### A crystal with the wanted Young's modulus among crystals that contain hafnium

Question: which of 10 crystals that contain hafnium has a Young's modulus of 92.0 GPa, within 9.0 GPa? The Young's modulus is calculated for one candidate at a time, with MACE-MPA-0 in MACE.

Earlier calculations give the volume per atom of each candidate:

| candidate | structure | volume per atom (Å³) |
|---|---|---|
| Zr2Hf4CN5 | Cm | 11.93 |
| HfTiZnPd | P4/mmm | 17.00 |
| HfTi4Cr2N7 | R3m | 9.71 |
| Sr3HfSnO7 | I4mm | 14.81 |
| HfTi2N3 | I4/mmm | 10.45 |
| Zr2Hf3O10 | I4/mmm | 11.11 |
| HfTa2Si6 | C222 | 14.96 |
| BaCaHf2O6 | P4mm | 14.53 |
| Hf3Si3N8 | R-3m | 10.95 |
| MgHfFe2Pt2 | Imm2 | 15.67 |

Choice of candidate uses a trend from earlier results: among crystals that contain hafnium, those with a larger volume per atom mostly have a lower Young's modulus. The first calculation, for Sr3HfSnO7, gives 187.3 GPa. The result is above target. Next comes MgHfFe2Pt2, whose volume per atom is larger at 15.67 Å³, and it gives 184.2 GPa. Since the value is too high, a crystal with a larger volume per atom is chosen next. This is HfTiZnPd, with 17.00 Å³, and it gives 91.3 GPa. Close enough to 92.0 GPa, so this crystal is the answer. Stopped after three runs.